# Finding the biaxial strain in the (001) plane that gives SiSn3C4 (P-43m) a desired strain normal to the plane

The question here is at which biaxial strain in the (001) plane the strain normal to the plane of SiSn3C4 (P-43m) reaches 0.60 %, within 0.10 %. Calculations with PBE+D3 in CP2K are used to answer it. Calculations are available only at the following settings: -1.6, -0.8, +0.8 and +1.6 %.

A first calculation at +0.8 % yields −0.63 %.
The value so far is too low. Since a crystal that is stretched in a plane usually gets thinner across it, the next setting to try is −0.8 %, which gives 0.62 %.
The result lies within the tolerance of the target value, so no further runs are needed.
Interpolated between the runs, the setting for exactly 0.60 % is about −0.774 %.